**Target maximum atomic spin moment among crystals with the Heusler structure**

The question is which of 9 crystals with the Heusler structure reaches a maximum atomic spin moment of 3.341 μB, within 0.050 μB. I compute the candidates one by one with HSE06 in the unnamed code.

For each candidate, the volume per atom is available from earlier calculations:

| candidate | volume per atom (Å³) |
|---|---|
| Al2CoNi | 11.9 |
| MnAlCu2 | 13.6 |
| CrCo2Ge | 11.5 |
| FeCo2Pb | 14.4 |
| FeCo2Ge | 11.7 |
| MnCo2Ge | 11.7 |
| MnGaRu2 | 13.4 |
| GaFeCo2 | 12.0 |
| AlFeCo2 | 11.5 |

I chose candidates with this in mind: among crystals with the Heusler structure, earlier results show that the maximum atomic spin moment is mostly larger where the volume per atom is larger.

Starting with Al2CoNi, I obtain a maximum atomic spin moment of 1.461 μB. The result is too low. I move to a larger volume per atom and try FeCo2Pb (14.4 Å³), which gives 3.361 μB. It matches the target of 3.341 μB, so the search ends with this crystal.